At what biaxial strain in the (110) plane does the volume per atom of GeO2 (rutile) reach 10.325 Å³ within 0.020 Å³? Runs with PBE in CP2K settle this. Calculations are available only at 0, +0.75, +1.5 and +2.25 %, so the answer must be chosen from these settings.

The first run, at 0 %, gives 9.942 Å³. The value so far is too low. Since stretching a crystal usually gives it more volume, the next run uses +1.5 %, which gives 10.204 Å³.

A straight line through the last two runs reaches the target near +2.19 %. The nearest available setting, +2.25 %, gives 10.337 Å³. This agrees with the target of 10.325 Å³ within the tolerance, so the search ends after three runs.